Selecting among sheets that contain titanium by electron affinity

The aim is to find, among 8 sheets that contain titanium, a crystal whose electron affinity comes to 7.1 eV within 0.1 eV. The electron affinity of one candidate at a time is calculated with LDA in GPAW. Structural relaxation was done in a separate, earlier step with PBE+D3(BJ), and the values here were computed on the resulting structures. Values of the band gap for all candidates, taken from earlier calculations, appear in the following table.

```json
[
  {"candidate": "HfTiS4", "form": "2 layers", "band gap (eV)": 0.156},
  {"candidate": "TiCdCl6", "form": "2 layers", "band gap (eV)": 1.875},
  {"candidate": "Ti2CO2", "form": "single layer", "band gap (eV)": 0.998},
  {"candidate": "ZrTiN2Cl2", "form": "2 layers", "band gap (eV)": 1.024},
  {"candidate": "TiSn2S6", "form": "2 layers", "band gap (eV)": 0.338},
  {"candidate": "TiSnF8", "form": "single layer", "band gap (eV)": 3.905},
  {"candidate": "Hf2TiS6", "form": "single layer", "band gap (eV)": 0.429},
  {"candidate": "TiS3", "form": "2 layers", "band gap (eV)": 0.148}
]
```

Since earlier results for sheets that contain titanium show that those with a larger band gap mostly also have a larger electron affinity, the band gap served as a guide in choosing the next candidate. For HfTiS4, the first crystal tried, the result is 6.0 eV. The result is too low. A crystal with a larger band gap is chosen next, namely TiSnF8, with 3.905 eV, and the calculation gives 7.1 eV. This crystal is the one that was looked for, and the search stopped here.